The task is to find which of 10 crystals that contain silicon has a band gap of 3.1 eV, within 0.1 eV. The band gap is calculated for one candidate at a time with LDA in ABINIT. We did not relax the structures with the same method: that step was done with PBE. To guide the choice, here is the mean atomic mass of every candidate, known before the search.

```
candidate     structure  mean atomic mass (u)
TaSi5C6            P31m                    33
MoSiC2             P3m1                    37
PtMoSi     half-Heusler                   106
SiGeO4             Fmmm                    27
HfSiO4         I4_1/amd                    45
SnSiO4         I4_1/amd                    35
SrSi2            I4/mmm                    48
SiGeN2O              Cm                    29
RuSi          CsCl type                    65
Si3SnO8              C2                    28
```

Earlier results for crystals that contain silicon show that those with a higher mean atomic mass mostly have a smaller band gap. This guides which candidate to try next.

We start with Si3SnO8, which gives 3.3 eV. Too high, so we choose a higher mean atomic mass. The next candidate is TaSi5C6 (33 u), which gives 0.0 eV. The target lies above this result, so the search continues with SiGeN2O, which has a lower mean atomic mass of 29 u. It yields 3.2 eV. Since this matches 3.1 eV within the tolerance, the search ends with this crystal.